We look for the pressure at which ScInW2O8 (P-3m1) has a birefringence of -0.124, within 0.002. The runs use r2SCAN in the unnamed plane-wave code. Only the following settings are available for calculation: 0, 2, 4, 6 and 8 GPa.

A first calculation at 4 GPa returns -0.108. Since the value exceeds the target and one run gives no direction, the next run is at 0 GPa. The result is -0.079. Fitting a straight line to the last two runs gives roughly 6.2 GPa. The closest setting is 6 GPa, where the value is -0.120. Not yet far enough. Continuing to 8 GPa yields -0.131. Between 6 GPa and 8 GPa there is no further setting, and the target -0.124 falls between their results. Neither is within the tolerance. The best available setting is 6 GPa, which gives -0.120. Interpolating linearly gives an estimate of about 6.7 GPa.

All runs are summarised below, in the order of execution.

| pressure (GPa) | birefringence, extraordinary less ordinary index |
|---|---|
| 4 | -0.108 |
| 0 | -0.079 |
| 6 | -0.120 |
| 8 | -0.131 |